The question for NaBr (rock salt) is at which strain along [001] under uniaxial stress its transverse strain reaches −0.37 %, within 0.04 %. I am answering it with MACE-MPA-0 calculations in MACE 0.3.16. For this question I am limited to the settings -2, -1, +1 and +2 %, and I cannot place runs between them.

I started at −1 %, which gives 0.20 %. The value so far was too high. Since a crystal that is stretched in one direction usually shrinks across it, I moved to +1 %, on the side this points to, and obtained −0.19 %. The linear estimate from the last two runs is about +1.9 %. At +2 %, the nearest setting I can use, the result is −0.37 %. This is within the tolerance, so I stopped the search after three runs.